To find the biaxial strain in the (0001) plane that brings the volume per atom of TaNbP2 (P-6m2) to 15.686 Å³ (within 0.020 Å³), I ran a series of PBEsol calculations with GPAW. The choice is limited to 0, +0.75, +1.5 and +2.25 %, so any answer has to be one of those.

At 0 % the result is 15.552 Å³. The value so far is too low. Since stretching a crystal usually gives it more volume, the next setting to try is +0.75 %, and that gives 15.698 Å³. The result is within the tolerance around the target, which ends the search after two runs. For exactly 15.686 Å³, interpolation between the runs gives about +0.688 %.